**Search for a defect formation energy target among point defects in crystals that contain lithium**

The task is to find, among 13 point defects in crystals that contain lithium, one with a defect formation energy within 0.5 eV of 2.1 eV. Each candidate requires a separate r2SCAN calculation in the unnamed code.

The table lists the outward shift of the neighbours of each candidate as obtained in earlier calculations.

```
candidate    crystal structure                                                                  defect  mean outward shift of neighbours (Å)
Na3Li3CdBr8               C2/m                       Cd-on-Na antisite (site 1 of 2), cell of 30 atoms                                 0.074
LiHg3                 P6_3/mmc  Li vacancy, +1.2% biaxial strain in the (0001) plane, cell of 23 atoms                                -0.034
LiNbO2                P6_3/mmc                                     Li-on-Nb antisite, cell of 32 atoms                                 0.002
LiZn2Ru                Heusler                                     Ru-on-Li antisite, cell of 32 atoms                                -0.002
LiMg14Zr                  Amm2                              Mg vacancy (site 1 of 7), cell of 31 atoms                                -0.023
Li3AsO4                 Pmn2_1                               O vacancy (site 1 of 3), cell of 31 atoms                                -0.210
LiTaO3                     R3c                                            Ta vacancy, cell of 39 atoms                                 0.240
LiAlO2                    R-3m                                            Al vacancy, cell of 63 atoms                                 0.100
Li3PS4                   I-42m                              Li vacancy (site 2 of 2), cell of 31 atoms                                -0.115
LiSc2Co                Heusler                                     Li-on-Sc antisite, cell of 32 atoms                                -0.017
Li2SiO3                 Cmc2_1                                     Li-on-Si antisite, cell of 48 atoms                                 0.182
Li7Pb2                    Cmmm                              Li vacancy (site 1 of 6), cell of 35 atoms                                -0.203
LiFeP                   P4/nmm                                            Fe vacancy, cell of 23 atoms                                -0.004
```

The choice is guided by earlier results for point defects in crystals that contain lithium, in which a larger outward shift of the neighbours was mostly accompanied by a higher defect formation energy.

Run 1: the Cd-on-Na antisite in Na3Li3CdBr8, 3.6 eV.

Too high. Next: the Li-on-Nb antisite in LiNbO2, with a smaller outward shift of the neighbours (0.002 Å). Result: 2.2 eV.

With this result the crystal matches the target of 2.1 eV within the tolerance, and the search stops.